**Selecting from crystals that contain selenium by mean nearest-neighbour distance**

The question was which of 9 crystals that contain selenium came to a mean nearest-neighbour distance of 2.53 Å, within 0.01 Å. Candidates were calculated one after the other with PBEsol+D3(BJ) in SIESTA. Known beforehand, the mean atomic mass of each candidate is listed below.

```
candidate          mean atomic mass (u)
Ga2SeS (R3m)                       62.6
MgCd3Se2S2 (R3m)                   72.9
Cd2HgSeS2 (Cm)                     94.8
MgCdSe2 (P3m1)                     73.7
Cd4Te3Se (Cm)                     113.9
In2SeS (R3m)                       85.2
Al2SeS (R3m)                       41.2
Bi4AsTe3SeBr (Cm)                 145.3
GaHgSbSe (R3m)                    117.8
```

Among crystals that contain selenium, a higher mean atomic mass had mostly gone with a larger mean nearest-neighbour distance in earlier results. The search was steered by this.

Run 1 was on Ga2SeS. The mean nearest-neighbour distance came to 2.40 Å. Below target, so the search went to In2SeS, whose mean atomic mass of 85.2 u is higher. Result: 2.59 Å. Linear estimate from the last two results: target at a mean atomic mass of about 78.1 u. Closest remaining candidate was MgCdSe2 (73.7 u). Result: 2.57 Å. Too high, so a crystal with a lower mean atomic mass was taken next: MgCd3Se2S2 (mean atomic mass 72.9 u). It gave 2.53 Å. The value fell within the tolerance, so the search ended with this crystal.